Question: at which pressure does the lattice parameter c of TaVWN3 (Amm2) reach 14.6564 Å, within 0.0050 Å? Answered by calculations with PET-OMAD-S in UPET. Restriction: the setting is limited to 0, 1.5, 3 and 6 GPa.

The first run is at 0 GPa and gives 14.7061 Å.

Result so far: too high. Known relation: pressure usually shortens the lattice parameters. Next setting accordingly: 3 GPa. Value: 14.6571 Å. This is within the tolerance, and the search ends.